Adjustment of the mean nearest-neighbour distance of ScCu (CsCl type) by share of Cu replaced by Al

At which share of Cu replaced by Al does the mean nearest-neighbour distance of ScCu (CsCl type) come to 2.8940 Å, to within 0.0050 Å? Calculations with PBE in the unnamed plane-wave code are used to answer this. Calculations are available only at the following settings: 0, 25, 50, 75 and 100 %.

Starting at 0 %, the value obtained is 2.8217 Å. At the extreme setting used first, the value was too low. This leaves only the settings on one side to be tried. The run at 50 % gives 2.8912 Å. This is close enough to the target of 2.8940 Å to satisfy the tolerance. The search therefore ends, having required two runs.